Here's a search for the biaxial strain in the (0001) plane at which In6Au2Sn (P-3m1) has a volume per atom of 25.147 Å³ (tolerance 0.070 Å³). All runs are PBEsol, done in VASP 6.6.1. The calculations can only be done at -2.4, -1.2, 0, +1.2 and +2.4 %. Any answer has to come from that set.

The first setting tried is 0 %, which gives 25.315 Å³. As the value is too high and stretching a crystal usually gives it more volume, the search shifts to -2.4 %. That run gave 24.602 Å³.

Between -2.4 % and 0 % the value crosses the target, so -1.2 % is next. It comes out at 24.966 Å³. The target of 25.147 Å³ falls between the results for -1.2 % and 0 %, two neighbouring settings, yet neither one is close enough. 0 % comes nearest at 25.315 Å³. Interpolating linearly between them puts the target at roughly -0.6 %.

For reference, this table lists every run from above in the order they were done.

| strain (%) | volume per atom (Å³) |
|---|---|
| 0 | 25.315 |
| -2.4 | 24.602 |
| -1.2 | 24.966 |